For SiO2 (P3_121), I searched for the biaxial strain in the (0001) plane that brings the band gap to 5.646 eV ± 0.010 eV. All runs used PBEsol in VASP. My runs are restricted to a fixed set of settings, namely -2.4, -1.2, 0, +1.2 and +2.4 %.

The first run, at 0 %, gave 5.696 eV.

With the value too high and only one run done, I chose -1.2 % as a probe. It gave 5.752 eV.

From a straight line through the last two runs I expected the target near +1.1 %. The run at +1.2 %, the nearest setting, gave 5.639 eV.

The result lies within the tolerance of the target, so no further runs are needed.